# Which of the crystals of space group P4/mmm has the mean nearest-neighbour distance we need

Goal: find, among 14 crystals of space group P4/mmm, a crystal whose mean nearest-neighbour distance is 1.932 Å give or take 0.050 Å. Method: PBE, code: Quantum ESPRESSO 7.5, one crystal per run.

Each candidate's mean atomic mass is known in advance and given below.

```
candidate   mean atomic mass (u)
Zn2AlPt3                     124
Co2PtRuSi8                    53
V8CN                          43
Sr2TeSe                       95
BaSrHf2O6                     68
Rb5ICl4                       70
Fe3Co                         57
Co2NiPt                       93
GaCuO2                        41
TiNbN2                        42
MoTeO6                        40
K2IF                          56
HfCd2SnO6                     62
La2FeCoO6                     49
```

For crystals of space group P4/mmm, earlier results show a mean nearest-neighbour distance that is mostly larger where the mean atomic mass is higher. We let this guide which candidate to try. We begin with BaSrHf2O6 and obtain 2.261 Å. Above target, so we go to Co2PtRuSi8, whose mean atomic mass is lower at 53 u. Result: 2.347 Å. The value for Co2PtRuSi8 moved the wrong way, which shows that the mean atomic mass is not the whole story. We keep going. To bring the value down we choose a lower mean atomic mass: MoTeO6 has 40 u and gives 1.902 Å. That meets the target of 1.932 Å within the tolerance, and the search stops here.